# Finding the biaxial strain in the (001) plane that gives TiS3 (P2_1/m) the wanted density

For TiS3 (P2_1/m), we search for the biaxial strain in the (001) plane that gives a density of 3.177 g/cm³, with a tolerance of 0.007 g/cm³. The calculations use PET-MAD-S 1.6+D3(BJ) in UPET. Runs can only be done at the following settings: -1.5, -0.75, 0, +0.75 and +1.5 %.

We start at 0 % and get 3.249 g/cm³.

It helps to remember that stretching a crystal usually lowers its density. Our value is too high, so +0.75 % is the next setting on the right side, and it gives 3.212 g/cm³.

From the last two runs, a linear estimate puts the target at roughly +1.46 %. We run at +1.5 %, as close as we can get, and obtain 3.176 g/cm³.

With 3.176 g/cm³ at +1.5 %, we are within tolerance, so the search ends here after three runs.

All runs from this page are collected below, in the order in which they were done.

| strain (%) | density (g/cm³) |
|---|---|
| 0 | 3.249 |
| 0.75 | 3.212 |
| 1.5 | 3.176 |